Screening films that contain indium for surface energy

Given 13 films that contain indium, we look for one whose surface energy equals 1.01 J/m² within 0.03 J/m², calculating candidates one by one with r2SCAN in VASP.

From earlier calculations, the candidates have the following mean nearest-neighbour distance:

```
candidate,crystal structure,film,mean nearest-neighbour distance (Å)
Sc3AlInN5(010),Imm2,4.5 Å,2.1373
GaInAs2(100),Pmn2_1,4.1 Å,2.4466
In3As2P(100),Imm2,4.3 Å,2.5331
InN(001),rock salt,9.3 Å,2.3160
GaInS3(110),C2/m,11.0 Å,2.2970
In2O3(010),Pbcn,11.1 Å,2.1162
GaIn2P3(010),Imm2,6.1 Å,2.4461
GaIn2AsP2(010),Imm2,12.3 Å,2.4425
Sc3In2N5(010),Immm,9.1 Å,2.2351
ScInN2(010),Pmc2_1,6.1 Å,2.0534
GaInP2(11-20),R3m,8.0 Å,2.3855
AlIn2SbP2(010),Imm2,4.3 Å,2.4619
YSc2AlInN5(010),Imm2,9.2 Å,2.1829
```

Earlier results for films that contain indium show that those with a larger mean nearest-neighbour distance mostly have a lower surface energy. This guides the choice of the next candidate. The first candidate is ScInN2(010). Its surface energy comes out as 1.36 J/m². The result exceeds the target. We therefore choose Sc3In2N5(010), whose mean nearest-neighbour distance is larger (2.2351 Å), and obtain 1.14 J/m². From the last two results, a linear estimate gives a mean nearest-neighbour distance of roughly 2.3425 Å. Among the candidates left, InN(001) is nearest with 2.3160 Å. The result is 0.99 J/m². The search therefore ends with this crystal.